This experiment determines, with PBEsol in VASP 6.6.1, the shear strain between [001] and [110] at which SiC (zinc blende) has a mean nearest-neighbour distance within 0.0010 Å of 1.8695 Å. The available settings are limited to 0, +1.8, +3.6 and +5.4 %, and each run uses one of these.

Starting at 0 %, the calculation yields 1.8876 Å. The first run used an end setting of the range and its result was too high, so only settings on one side remain. The next is +1.8 %, which gives 1.8783 Å.

A straight line through the last two runs reaches the target at about +3.5 %. The nearest available setting is +3.6 %, which gives 1.8693 Å. That lies within the tolerance, and no further runs are needed.

For reference, the complete set of runs is given below in the order of execution.

| strain (%) | mean nearest-neighbour distance (Å) |
|---|---|
| 0 | 1.8876 |
| 1.8 | 1.8783 |
| 3.6 | 1.8693 |